# The density of HgSe (zinc blende) as the share of Hg replaced by Zn is varied

We sought the share of Hg replaced by Zn at which the density of HgSe (zinc blende) reaches 7.456 g/cm³, within 0.100 g/cm³. The density was calculated with PBEsol in GPAW. Only 0, 25, 50, 75 and 100 % are available as settings for the runs.

Starting at 50 %, we obtain 6.898 g/cm³. Since the result is too low, we tried 100 % to see the trend. It gives 5.363 g/cm³.

A straight line through the last two runs reaches the target at about 32 %. The nearest available setting is 25 %, which gives 7.495 g/cm³. The target was 7.456 g/cm³, and this result is within the tolerance. The search ended after three runs.

Each run from the steps above is given in the table below, in the order performed.

| share replaced (%) | density (g/cm³) |
|---|---|
| 50 | 6.898 |
| 100 | 5.363 |
| 25 | 7.495 |